We ask at which biaxial strain in the (010) plane the volume per atom of SiO2 (C222_1) reaches 15.8 Å³, within 0.1 Å³, and answer this with PBEsol calculations in VASP. It should be kept in mind that the calculations were restricted to 0, +0.8, +1.6 and +2.4 %.

The first run, at 0 %, gives 15.4 Å³. The current value is too low, and the physics offers a clear guide here: stretching a crystal usually gives it more volume. Following this, the search turns to +1.6 %, where the value is 15.8 Å³. This meets the target of 15.8 Å³ within the tolerance, which concludes the search after two runs.